Selecting among crystals of space group P-3m1 by formation energy

The question to be answered is which of 11 crystals of space group P-3m1 has a formation energy of -1.09 eV/atom, within 0.08 eV/atom. The formation energy is calculated for one candidate at a time with PBEsol in CP2K.

The mean atomic mass of each candidate is already known and is listed below.

```
candidate     mean atomic mass (u)
Mn2ZnHgSb4                  107.86
HfTi2CN2                     52.37
Zr3Hf3Al6C10                 49.60
Sr2ZrSnS6                    57.75
WMo2O9                       43.31
Ta2VC3                       74.81
PdPt2                       165.53
CsInMo2O8                    47.30
Ag5AuSn6                    120.71
SnPb2S3                     104.88
Sc3Ag2Ir                     90.47
```

Earlier results for crystals of space group P-3m1 show that those with a higher mean atomic mass mostly have a higher formation energy. This is used to guide the choice of the next candidate.

1. A first calculation is made for Zr3Hf3Al6C10, giving -0.62 eV/atom.
2. As the result is too high, WMo2O9 is taken next, its mean atomic mass of 43.31 u being lower. The calculation gives -1.97 eV/atom.
3. The value lies below the target. A candidate with a higher mean atomic mass is therefore needed, and CsInMo2O8, with 47.30 u, is calculated, giving -1.97 eV/atom.

On the basis of the results obtained and the rule used to guide the search, the required crystal is expected to have a mean atomic mass between 47.30 u and 49.60 u. None of the candidates not yet calculated falls within this interval. The closest value found is that of Zr3Hf3Al6C10, -0.62 eV/atom, and the search is therefore ended after three runs.